# Selecting from single layers by ionisation energy

Which of 14 single layers has an ionisation energy of 7.827 eV, within 0.090 eV? The ionisation energy is calculated with HSE03 in VASP, one candidate at a time. Relaxation of the structures was done separately, with PBEsol. Earlier calculations give the band gap of each candidate:

```
candidate	band gap (eV)
ZrPtSn2S8	1.700
Sn3Se4S2	1.565
NiSnBr4	1.828
CoNiBr4	2.725
In2Se3	0.934
PbCl2	3.803
PtSnS4	1.953
AlBN2	4.271
BaBi2Te4	1.535
HfSeS	1.250
TiCdBr6	2.420
WTe2	1.564
GeSnSb4S8	0.744
TiCdBr3Cl3	2.631
```

In earlier results for single layers, band gap and ionisation energy mostly rise together, a larger band gap coming with a higher ionisation energy. The next candidate is chosen accordingly.

For Sn3Se4S2, the first candidate, the ionisation energy is 6.618 eV. That is too low, so a crystal with a larger band gap comes next: CoNiBr4, with 2.725 eV. It gives 7.047 eV. The value is too low, so PbCl2 is tried next for its larger band gap of 3.803 eV. It gives 7.821 eV. That meets the target of 7.827 eV, and the search stops after three runs.